## Finding the biaxial strain in its plane that gives Zn2BrN (single layer) a target mean nearest-neighbour distance

I look for the biaxial strain in its plane at which the mean nearest-neighbour distance of Zn2BrN (single layer) comes to 2.0733 Å, within 0.0010 Å, using LDA in SIESTA. Runs were possible only at -2, -1, 0, +1 and +2 %, so the answer is limited to these settings.

I start at -1 %, which gives 2.0535 Å.

The value so far is too low. Since stretching a crystal usually moves its atoms apart, I moved to 0 %, which gave 2.0600 Å.

From a straight line through the last two points, the target should lie at about +2.0 %. The closest setting I can use is +2 %, and it gives 2.0728 Å.

This result is within the tolerance, which ends the search after three runs.

All runs mentioned so far are summarized below, in the order they were done.

```
strain (%)	mean nearest-neighbour distance (Å)
-1	2.0535
0	2.0600
2	2.0728
```